The task is to pick, from 8 crystals of space group P-4m2, a crystal with a band gap of 1.4 eV within 0.1 eV. We calculate the band gap with PBEsol+D3(BJ) in Quantum ESPRESSO, one candidate at a time.

The following table gives the volume per atom of the candidates, as found in earlier calculations.

| candidate | volume per atom (Å³) |
|---|---|
| ZnCdTe2 | 29.8 |
| CdZnS2 | 21.1 |
| GaAlAs2 | 22.2 |
| GaAlP2 | 19.8 |
| GaAlN2 | 10.8 |
| CsLiSnN2 | 18.4 |
| ZnCdSe2 | 24.3 |
| GaAlSb2 | 27.9 |

In earlier results for crystals of space group P-4m2, the volume per atom and the band gap mostly move in opposite directions, those with a larger volume per atom having a smaller band gap. We follow this trend in choosing.

We begin with GaAlAs2, which gives 1.1 eV. Being below the target, this points to a smaller volume per atom, so we try GaAlP2 at 19.8 Å³. It yields 1.4 eV. This is the crystal we wanted, and the search ended after two runs.